# Finding a target maximum gap near the Fermi level among point defects in crystals that contain sodium

Which of 14 point defects in crystals that contain sodium has a maximum gap near the Fermi level of 0.9 eV, within 0.1 eV? The maximum gap near the Fermi level is calculated for one candidate at a time with PBEsol in Quantum ESPRESSO. Below is the change in volume per atom for every candidate. These values were calculated earlier.

| candidate | crystal structure | defect | change in volume (%) |
|---|---|---|---|
| NaHF2 | R-3m | Ca-doped, cell of 32 atoms | 5.3 |
| NaNbO3 | R3c | 8.33% N | 1.1 |
| NaLiNb2O6 | R3 | 16.7% F | 1.7 |
| NaCrS2 | R-3m | Co-doped, cell of 28 atoms | -1.4 |
| Na2PHO4 | P2_1 | F-doped, cell of 32 atoms | 5.6 |
| Na2PdC2 | P-3m1 | 8.33% B, −1.2% biaxial strain in the (0001) plane | 0.6 |
| Na2TaO3 | C2/m | Pb-doped, cell of 36 atoms | 3.0 |
| NaNO3 | R-3c | 12.5% Ge | 3.7 |
| NaPN2 | I-42d | Sb-doped, cell of 32 atoms | 5.0 |
| NaCl | rock salt | Se-doped, cell of 54 atoms | 0.9 |
| RbNaH2O2 | Pm | Ag-doped, cell of 36 atoms | -5.2 |
| NaAgH2O2 | P2_12_12 | Zn-doped, cell of 36 atoms | -3.7 |
| Na3BiO4 | Cmmm | 6.25% N, −0.8% biaxial strain in the (001) plane | 0.2 |
| Na2GeO3 | Cmc2_1 | Ga-doped, cell of 36 atoms | 0.8 |

The choice is guided by earlier results for point defects in crystals that contain sodium. In these, a larger change in volume per atom mostly comes with a larger maximum gap near the Fermi level. Zn-doped NaAgH2O2 is calculated first. It gives 0.6 eV. This is too low. A crystal with a larger change in volume per atom is next: Co-doped NaCrS2, with -1.4 %. It gives 0.8 eV. This is within tolerance. The search ends with Co-doped NaCrS2, at 0.8 eV, after two runs.